**Searching crystals that contain zinc for one with the wanted minimum direct gap**

Here is how I searched 13 crystals that contain zinc for a minimum direct gap of 0.893 eV, to within 0.100 eV. Each candidate was calculated separately with AM05 in SIESTA 5.4.2. I already had the formation energy of every candidate from previous calculations, listed below.

```
candidate    structure  formation energy (eV/atom)
Ca3ZnO4           Cmmm                     -2.6214
Zn2HgS3           P3m1                     -0.4908
Mg3ZnO4         P4/mmm                     -2.4111
Mg3Zn4Se5S2        R3m                     -0.8743
HgZnTe2            R3m                     -0.2178
Zn5TeSe2S2       I-4m2                     -0.5525
ZnPbTe2            R3m                     -0.1801
ZnCdSe2            R3m                     -0.5566
Mg2Zn3O5          Imm2                     -1.9041
ZnSnO3          I4/mcm                     -1.2404
MgZnO2            R-3m                     -2.0640
Zn3Sn2O5          Imm2                     -1.3131
Mg3ZnGe2O8        R-3m                     -2.1001
```

Among crystals that contain zinc, a higher formation energy has mostly gone with a smaller minimum direct gap in earlier results. I let that steer which candidate to try. For Zn3Sn2O5, my first calculation, I got 2.110 eV. That was too high. I tried HgZnTe2 next, with a formation energy of -0.2178 eV/atom, which is higher, and found 0.334 eV. The last two points, on a straight line, suggest a formation energy of about -0.5625 eV/atom. Among those left, ZnCdSe2 is nearest with -0.5566 eV/atom. It came out at 0.819 eV. So this one fits, and I did not need to look further.